Finding the pressure that gives NiCu2Sn (F-43m) a chosen density

This record follows a search for the pressure that brings the density of NiCu2Sn (F-43m) to 9.737 g/cm³, within 0.040 g/cm³. All runs used PET-OMat-S in UPET. Keep in mind that runs exist for 0, 5, 10 and 15 GPa only.

Starting at 0 GPa, we obtain 9.136 g/cm³. Given that the value is too low and that pressure raises the density, the appropriate next setting is 10 GPa. It yields 9.758 g/cm³. Since this is within the tolerance, the search is complete.